The question was which of 12 crystals that contain iridium came to a density of states near the Fermi level of 0.73 states/eV per atom, within 0.04 states/eV per atom. Candidates were calculated one after the other with LDA in FLEUR. The crystal structures had been relaxed with PBEsol before these calculations.

Before the runs, the mean atomic mass of all candidates was available, as follows.

```
candidate	structure	mean atomic mass (u)
Ti3Ir3Si2Ge	P-6	94.34
AlCuIr	half-Heusler	94.25
AgIrRu2	C2/m	125.56
LiAuIr2O6	R3	68.43
NiIrGe2	Pmn2_1	99.04
Co2IrSi6	P-3m1	53.18
CuIr	WC type	127.88
AgPt2Ir	C2/m	172.56
IrRu5	P-6m2	116.26
LiAl2Ir	Heusler	63.28
IrMo3	Pm-3n	120.02
IrRu	P4/mmm	146.64
```

The next candidate was chosen using earlier results for crystals that contain iridium, in which a higher mean atomic mass mostly came with a higher density of states near the Fermi level.

A first calculation on IrMo3 gave a density of states near the Fermi level of 1.17 states/eV per atom.

To bring the value down toward the target, a lower mean atomic mass was tried: Ti3Ir3Si2Ge, at 94.34 u, which gave 0.72 states/eV per atom.

The value fell within the tolerance, so the search ended with this crystal.